At which strain along [010] under uniaxial stress does W3Mo2Si10 (C2/m) have a density of 8.396 g/cm³? A deviation of up to 0.008 g/cm³ is accepted. The search uses PBEsol calculations run in VASP 6.6.1. Runs are possible only at the following settings: 0, +1, +2 and +3 %.

At 0 %, the first run gives 8.498 g/cm³. Status: the value is too high. Known relation: stretching a crystal usually lowers its density. Next setting: +1 %. Result: 8.446 g/cm³. By a straight line through the last two points, the target lies near +2.0 %. +2 % is the nearest setting available. It yields 8.395 g/cm³. This value is within the tolerance around the target of 8.396 g/cm³. The search is complete after three runs.